# Looking through crystals of space group P-42m that contain nitrogen for a given minimum direct gap

I used G0W0@PBE in VASP 6.6.1 to find which of 9 crystals of space group P-42m that contain nitrogen reaches a minimum direct gap of 3.696 eV. The tolerance was 0.090 eV, and each run covered one candidate. I took structures that had already been relaxed with PBEsol. This table lists the known mean atomic mass of every candidate.

```
candidate,mean atomic mass (u)
YGa2InN4,49.9
ScAl2GaN4,28.1
ScAlB2N4,18.7
ScAlGa2N4,33.4
ScGaB2N4,24.0
Y2ScAlN4,38.2
Y2ScGaN4,43.6
Al2GaInN4,36.8
YAl2GaN4,33.6
```

Earlier results tell us something about crystals of space group P-42m that contain nitrogen. When the mean atomic mass is higher, the minimum direct gap is mostly smaller. I relied on that.

YGa2InN4 came first. Its minimum direct gap is 2.105 eV. This falls short. Y2ScAlN4 has a lower mean atomic mass, 38.2 u, so I tried it next. It gives 1.701 eV. The rule of thumb doesn't hold for Y2ScAlN4. Its result moved away from the target, so mean atomic mass is not the whole story. A lower mean atomic mass should bring the value up, so ScGaB2N4 is chosen, with 24.0 u. Its result is 3.776 eV. So this is the crystal that meets 3.696 eV.